Among 12 crystals that contain selenium, the task is to identify a crystal whose Young's modulus equals 30.42 GPa within 1.00 GPa. Each candidate in turn is calculated with PET-OMAD-S in UPET. The following table collects the volume per atom of every candidate, taken from earlier calculations.

```
candidate    structure  volume per atom (Å³)
CdPb2TeSe2        Immm                27.747
Ba4TeSe3         Pm-3m                37.109
K8TeSe3          Pm-3m                38.487
ZnCd2TeSe2        P3m1                28.068
Zn4Te3Se          P3m1                26.601
Zn2Cd2TeSe3         Cm                26.532
MgSnPb4Se6        P2/m                26.732
MgGeTeSe        P4/mmm                23.295
Cd6Te3Se2S        P3m1                30.509
Hg5Te4Se        I4/mmm                26.301
Mg3Te2Se          P3m1                30.805
ZnHg3Se4          P3m1                27.133
```

Earlier results for crystals that contain selenium indicate that a larger volume per atom mostly goes together with a lower Young's modulus. The choice of candidates was based on this. Starting with Zn2Cd2TeSe3, the calculated Young's modulus is 49.70 GPa. As this is above the target, the next candidate is Mg3Te2Se, whose volume per atom of 30.805 Å³ is larger. Its calculation yields 30.45 GPa. This crystal therefore meets the target of 30.42 GPa, and no further candidates need to be examined.